### Finding the share of As replaced by Sb that gives GaIn3As4 (Pmm2) a target lattice parameter a

The target here is a lattice parameter a of 4.5624 Å for GaIn3As4 (Pmm2), accepted within 0.0200 Å. Runs at different values of the share of As replaced by Sb are calculated with PET-OMat-S+D3(BJ) in UPET until one meets it. The set of settings for which runs can be carried out is fixed to 0, 12.5, 50, 75 and 100 %.

At 0 %, the first calculation gives 4.2428 Å.

With the first run at the edge of the available settings already too low, the search can only continue in one direction. It proceeds to 12.5 %, where the result is 4.2896 Å.

A straight line through the last two runs reaches the target at about 85 %. The nearest available setting is 75 %, which gives 4.4826 Å.

The last step helped without going far enough, so the search goes on to 100 %. There the result is 4.5569 Å.

This result is within the tolerance, so the search ends here.